**Picking out a crystal with the right density from crystals of space group I4/mcm**

The task is to pick, from 12 crystals of space group I4/mcm, a crystal whose density is 8.4 g/cm³, give or take 0.3 g/cm³. Each candidate is calculated in turn with r2SCAN, using VASP. The table below lists the mean atomic mass of each candidate, which is already known:

| candidate | mean atomic mass (u) |
|---|---|
| NaN3 | 16.25 |
| CuAgI2 | 106.30 |
| CaSnO3 | 41.36 |
| Zr2Rh | 95.12 |
| NiMo2 | 83.53 |
| ZnPbS2 | 84.17 |
| SrS2 | 50.58 |
| In2Ag | 112.50 |
| AgAuF4 | 63.47 |
| Nb5Ge3 | 85.30 |
| Ti2Rh | 66.21 |
| Hf2Rh | 153.30 |

Among crystals of space group I4/mcm, a higher mean atomic mass mostly goes together with a higher density, as earlier results show. This gives us a useful hint for choosing the next candidate.

1. We begin the search with CuAgI2. The result is 6.5 g/cm³.
2. Too low. So the next pick has a higher mean atomic mass. In2Ag, with 112.50 u, gives 8.3 g/cm³.

This falls within the tolerance, so the search is complete after two runs, and this crystal is our answer.